**How to tune the mean nearest-neighbour distance of ZrTiVN3 (P3m1) through the biaxial strain in the (0001) plane**

At which biaxial strain in the (0001) plane does the mean nearest-neighbour distance of ZrTiVN3 (P3m1) reach 2.1259 Å? We allow a tolerance of 0.0010 Å and find the answer with PBEsol calculations in VASP. To answer this, we work with a short list of settings: 0, +0.8, +1.6 and +2.4 %. No other settings can be used for the runs.

To start, we run the calculation at 0 %. It gives 2.1183 Å. Let us use what we know from physics. The current value is too low, and stretching a crystal usually moves its atoms apart. That points us toward +0.8 %, and the calculation gives 2.1264 Å. This is close enough to the target of 2.1259 Å, so the search ends after two runs.